We search 16 crystals of three elements for a minimum direct gap of 2.751 eV, within 0.090 eV. Each candidate is calculated in turn with r2SCAN+D3(BJ) in GPAW 26.7.0.

For each candidate, the volume per atom is known from earlier work. The table collects these results.

| candidate | volume per atom (Å³) |
|---|---|
| BiSbTe3 (P3m1) | 33.61 |
| SiCN2 (Pmn2_1) | 8.89 |
| SnAsBr (P3m1) | 28.40 |
| Mo2SeS3 (P3m1) | 18.47 |
| HgSnSe2 (R3m) | 30.06 |
| Ga2TlP3 (I-4m2) | 22.32 |
| ZrTiS4 (P-3m1) | 20.82 |
| ScSbTe3 (P3m1) | 35.22 |
| SrPbF4 (P4/nmm) | 16.07 |
| AlIn3As4 (Pmm2) | 26.51 |
| CaZn2As2 (P-3m1) | 20.38 |
| In2TlP3 (I-4m2) | 25.91 |
| BiSbTe3 (R3m) | 33.70 |
| CuAg3Cl4 (P-43m) | 24.30 |
| B2PN (P-6m2) | 13.22 |
| W2TeS3 (C2/m) | 19.72 |

For crystals of three elements, a larger volume per atom mostly goes with a smaller minimum direct gap. The search uses this trend to pick candidates. In2TlP3 is calculated first. It gives 0.437 eV. Since the result is too low, SiCN2 comes next. Its volume per atom of 8.89 Å³ is smaller. The calculation gives 2.704 eV. This crystal meets the target of 2.751 eV. No more candidates need testing.